### Share of Br replaced by Cl needed for a given Young's modulus in Sc2PBr3 (P4/mmm)

We search for the share of Br replaced by Cl that brings the Young's modulus of Sc2PBr3 (P4/mmm) to 89.36 GPa. The tolerance is 0.50 GPa. All runs use PBE in VASP 6.6.1. Calculations can be done for 0, 33.3, 66.7 and 100 % and for no other setting.

The search begins with a run at 66.7 %, which gives 84.99 GPa. The value is too low. With one point the direction is unclear. At 0 %, the second run gives 79.71 GPa. The result moved away from the target. Reversing the direction, we run at 100 % and get 89.39 GPa. This result meets the target. The search stops after three runs.